This search varies the biaxial strain in the plane normal to [111] for BeTe (zinc blende). The target is a shortest interatomic distance of 2.387 Å, give or take 0.002 Å. The calculations use PBEsol in the unnamed code. Runs are possible only at -2.5, -2.08, -1.67, -1.25 and 0 %.

The first run, at −1.25 %, gives 2.407 Å. So far the result is too high. Since stretching a crystal usually moves its atoms apart, the next run uses −1.67 %. The result is 2.400 Å. Drawing a straight line through the last two results gives about −2.45 %. The nearest setting we can use is −2.5 %. There the value is 2.387 Å. The result lies within the tolerance. No further runs are needed.